Which of 9 crystals of space group P3m1 has a band gap of 1.8 eV, to within 0.1 eV? The band gap is calculated with B3PW91 in PySCF 2.15.1, one candidate at a time. Crystal structures were relaxed with PBE before these calculations. Below are the candidates and their already known mean atomic mass.

```
candidate  mean atomic mass (u)
Al2AsP                    39.96
In2AsP                    83.88
Ga2AsP                    61.34
GeSiC2                    31.18
GaAlSb2                   85.06
Al3P2N                    26.15
GaIn2P3                   65.38
SiSnC2                    42.70
Cd2TeSe                  107.85
```

For crystals of space group P3m1, earlier results link a higher mean atomic mass with a smaller band gap in most cases. That trend steers the choice of candidate.

Starting with In2AsP, the result is 0.8 eV. That is too low, so next comes a crystal with a lower mean atomic mass: SiSnC2, at 42.70 u. It gives 2.5 eV. Linear estimate from the last two results: a mean atomic mass of about 59.66 u. The closest remaining candidate is Ga2AsP, at 61.34 u. It gives 1.8 eV. This crystal is the one sought. The search is complete after three runs.